Matching a wanted refractive index within crystals of two elements: a computational search

Among 8 crystals of two elements, we look for a refractive index of 1.83, allowing 0.02. Candidates are calculated one after another with r2SCAN+D3(BJ)-ATM in the unnamed code. We start from the minimum direct gap of the candidates, as found in earlier calculations.

```
candidate	structure	minimum direct gap (eV)
NaI	rock salt	4.53
NaF	rock salt	7.37
ZnCl2	R-3m	5.10
AlS	P6_3mc	2.78
BaC2	C2/m	2.52
ThO2	fluorite	5.00
GaP	zinc blende	2.45
MgS	rock salt	4.77
```

Among crystals of two elements, a larger minimum direct gap has mostly gone with a lower refractive index in earlier results. We use this to pick candidates. The first candidate is NaI, with a refractive index of 1.79. The result is below the target. Next is BaC2, with a smaller minimum direct gap of 2.52 eV, giving 1.84. The search ends here, since this crystal is the one that matches 1.83.